The question was which of 15 crystals of space group R3 would reach a transverse speed of sound of 3.09 km/s, to within 0.07 km/s. To answer it, the transverse speed of sound was calculated for one candidate after another with MACE-MPA-0, using MACE.

Before the search, the mean nearest-neighbour distance of each candidate was collected from earlier calculations:

| candidate | mean nearest-neighbour distance (Å) |
|---|---|
| ScRuBi2O6 | 2.1288 |
| Cr2BiSbO6 | 2.1012 |
| LuTaPb2O6 | 2.1180 |
| ScFe2BiO6 | 2.0495 |
| ScTiFe2O6 | 1.9761 |
| Ti3AlO6 | 1.9509 |
| BaSrLaRuO6 | 2.1614 |
| LiTa2AgO6 | 2.0111 |
| Sc3GaIn2N6 | 2.0566 |
| LaRu2SbO6 | 2.1117 |
| ScInBi2O6 | 2.1527 |
| Pt3RuSi3Ge | 2.5104 |
| Sc2SnPbO6 | 2.1228 |
| YAl2InO6 | 1.9982 |
| LiAgBi2O6 | 2.1450 |

Among crystals of space group R3, a larger mean nearest-neighbour distance had mostly come with a lower transverse speed of sound in earlier results, so this trend was followed when picking candidates. I started with BaSrLaRuO6, which gave 2.60 km/s. Because the result was too low, the search turned to a smaller mean nearest-neighbour distance. Sc3GaIn2N6, with a mean nearest-neighbour distance of 2.0566 Å, gave 3.07 km/s. This matched the target of 3.09 km/s, and the search was stopped.